Here we search for the strain along [0001] under uniaxial stress that brings the band gap of ZnSiN2 (P3m1) to 1.82 eV, to within 0.01 eV. Each trial is a calculation with HSE06 in VASP 6.6.1. The geometry of each crystal was taken from a previous relaxation, which used PBE as its method. Only -1, 0, +1 and +2 % are available as settings for the runs, and any answer must be chosen from among them.

We begin with a first run at 0 %, which gives 1.84 eV. This is too high, but from a single run we cannot yet tell which way to go, so we make a second run at +2 %. It gives 1.77 eV. Using a straight line through the last two points, we estimate that the target lies at about +0.6 %. The run at +1 %, the nearest available setting, yields 1.81 eV. This is close enough to 1.82 eV to count as a match, so no further runs are needed. In total we made three runs.

It helps to see the runs side by side, so the table that follows collects them in the order we ran them.

```
strain (%)  band gap (eV)
0                    1.84
2                    1.77
1                    1.81
```